## Finding the share of B replaced by In at which BN (zinc blende) has the Young's modulus we want

Here is the question. At which share of B replaced by In does the Young's modulus of BN (zinc blende) reach 270 GPa, within 20 GPa? We answer it with PET-OMAD-S calculations in UPET. Nothing between the listed points is computed. The available settings are 0, 25, 50, 75 and 100 %.

First try: 0 %. That gives 773 GPa.
With the extreme setting yielding an excessive value in the first run, the remaining candidates all lie on a single side. The subsequent calculation at 50 % returns 301 GPa.
That step went the right way, but not far enough. So we go further, to 75 %. It gives 220 GPa.
So no available setting meets the target of 270 GPa. The neighbours 50 % and 75 % bracket it. Both results miss the tolerance. The nearer one is 50 %, giving 301 GPa. A linear estimate puts the target at about 60 %.

The table below lists every run described so far. They appear in the order in which they were done.

\begin{tabular}{lr}
\hline
share replaced (\%) & Young's modulus (GPa) \\
\hline
0 & 773 \\
50 & 301 \\
75 & 220 \\
\hline
\end{tabular}